The strain along [0001] under uniaxial stress at which the volume per atom of SiGe2Sn (R3m) reaches 25.305 Å³, within 0.040 Å³, was determined from PET-MAD-S 1.6 calculations performed with UPET. The available settings are restricted to -2.4, -1.2, 0, +1.2 and +2.4 %.

At 0 %, a value of 25.018 Å³ was obtained. The value obtained so far was too low. Since stretching a crystal usually gives it more volume, the search moved to +2.4 %, which gave 25.370 Å³. The target lies between the results at 0 % and +2.4 %, so +1.2 % was chosen next. It gave 25.195 Å³. No setting was found that meets the tolerance. The results for +1.2 % and +2.4 %, two neighbouring settings, lie on either side of 25.305 Å³. With 25.370 Å³, +2.4 % comes closest. Interpolating linearly between the two results gives an estimate of about +2.0 %.